### Finding the share of Ru replaced by Os that gives RuP2 (Pnnm) a chosen lattice parameter c

Using PBEsol in the unnamed code, we determine the share of Ru replaced by Os at which RuP2 (Pnnm) attains a lattice parameter c of 2.8857 Å, to within 0.0020 Å. We compute this quantity only at 0, 25, 50, 75 and 100 %.

A first calculation at 0 % gives 2.8619 Å. Because the first run sits at an extreme setting and its value falls short of the target, every remaining candidate lies on one side. The next run uses 25 % and yields 2.8749 Å. The straight line through the two most recent points crosses the target at roughly 46 %. Running at 50 %, as close as the settings allow, gives 2.8869 Å. This run satisfies the tolerance and completes the search.